Using VASP with r2SCAN, I looked for the pressure at which the lattice parameter c of CrW3O12 (Cm) came to 3.8094 Å, allowing a deviation of 0.0040 Å. The set of settings open to calculation was 5, 10, 15 and 20 GPa, and nothing else.

The first run, at 20 GPa, gave 3.7571 Å. With the result too low, I used the fact that pressure usually shortens the lattice parameters to pick the side of the next step. 15 GPa gave 3.7803 Å. A linear estimate from the previous two points gave about 8.7 GPa. I ran the nearest available setting, 10 GPa, which gave 3.8084 Å. Since that was close enough to 3.8094 Å, no further runs were needed.